BaS (rock salt): the biaxial strain in the (001) plane required for a given minimum direct gap

It was to be found at which biaxial strain in the (001) plane the minimum direct gap of BaS (rock salt) comes to 2.475 eV, within 0.004 eV. For this, calculations were run with PBE+D3 in SIESTA 5.4.2. No runs can be made at settings other than -1, -0.5, 0, +0.5 and +1 %.

A first run was made at +0.5 % and gave 2.467 eV.

Too low a value was obtained, and one run does not show which way to go. A second run at 0 % gave 2.458 eV.

From a straight line through the last two runs, the target is expected at about +0.94 %. The closest available setting is +1 %, and it gave 2.477 eV.

The tolerance is met by this value, so the search was concluded.